### Determination of the biaxial strain in the (001) plane that gives Al2Cu (antifluorite) a specified density

The aim is to determine at which biaxial strain in the (001) plane the density of Al2Cu (antifluorite) reaches 4.00 g/cm³, within 0.01 g/cm³. This is addressed with calculations at the PBEsol level in VASP. Calculations are available only at -3, -1.5, 0, +1.5 and +3 %.

The search begins at −3 %, where the result is 4.29 g/cm³. Stretching a crystal usually lowers its density, as is known. As the value so far is too high, the search continues with 0 %, which produces 4.15 g/cm³.

A straight line through the two most recent results suggests the target near +3.2 %. The closest available setting is at +3 %, and there the value is 4.00 g/cm³. With this result inside the tolerance, the search is complete after three runs.